The question is at which biaxial strain in the (001) plane the band gap of Cs2TlBiBr6 (Fm-3m) reaches 2.029 eV, within 0.020 eV. We answer it with HSE06@PBE calculations in GPAW 26.7.0. We took the structures as relaxed with PBE and then ran the calculations on them. We can only run the calculation at a fixed set of settings, namely -2.25, -1.5, -0.75 and 0 %.

We start at 0 % and get 2.246 eV. So the opening run was at the edge of the range, and it gave too high a value. There is no room to go further out, which means every remaining candidate is on one side. We take -0.75 % next and get 2.146 eV. Using a straight line through the two latest runs, we'd expect the target at about -1.63 %. We run the nearest setting, -1.5 %, and get 2.037 eV. This is close enough to the target of 2.029 eV, and we can stop.